What biaxial strain in the (110) plane puts the band gap of SiC (zinc blende) at 1.204 eV? Within 0.006 eV is good enough. We try settings one by one with PBEsol in the unnamed code. We can't pick any setting we like. We can run at 0, +0.5, +1 and +1.5 %, and only there.

At 0 %, the result is 1.243 eV. That's our starting point. Too high at the extreme setting. So we can drop that end and look only the other way. +0.5 % is next. The result is 1.201 eV. This one is within the tolerance. So we are finished. It took two runs. Between the runs, an interpolation puts exactly 1.204 eV near +0.464 %.